Biaxial strain in the (0001) plane required for a target volume per atom in MgSc2C2 (P-6m2)

Target: a volume per atom of 15.899 Å³ for MgSc2C2 (P-6m2), to within 0.030 Å³. Variable: biaxial strain in the (0001) plane. Calculations: PBE, GPAW. Calculations are available only at -1, -0.5, 0, +0.5 and +1 %.

Starting at 0 %, the value obtained is 15.741 Å³. It is known that stretching a crystal usually gives it more volume. As the value so far is too low, the search continued with +0.5 %. The result was 15.880 Å³. This is within the tolerance of the target, and the search ends.